Goal of this workflow: a mean nearest-neighbour distance of 2.795 Å (within 0.001 Å) for FeI2 (single layer), reached by adjusting the biaxial strain in its plane. Each run is a PBEsol calculation in GPAW. The set of settings that can be run is fixed to 0, +0.5, +1 and +2 %.

The first run, at 0 %, gives 2.775 Å.
We know that stretching a crystal usually moves its atoms apart. With the current value too low, the workflow steps to +1 % and obtains 2.785 Å.
Going by a straight line through the two latest results, the target should be at roughly +2.00 %. So we take +2 %, the nearest available, and obtain 2.795 Å.
The result falls within the tolerance, which completes the search.

Every run so far appears in the table below, in the order in which it was made.

| strain (%) | mean nearest-neighbour distance (Å) |
|---|---|
| 0 | 2.775 |
| 1 | 2.785 |
| 2 | 2.795 |